The aim of this search is to find the share of Ru replaced by Co at which the Drude plasma energy of AlRu (CsCl type) reaches 7.9 eV, within 0.2 eV. Each setting is checked by a calculation with PBEsol in VASP. The available settings are 0, 33.3, 66.7 and 100 %, and runs at any other setting are not possible.

The first run, at 33.3 %, gives 5.5 eV. Because the result is too low and one run cannot tell which way to go, 100 % is tried as a second setting, giving 4.0 eV. Since the last change moved the value away from the target, the setting is taken to the other side, to 0 %. The result there is 7.9 eV. With this, the target of 7.9 eV is met within the tolerance, and no further runs are needed.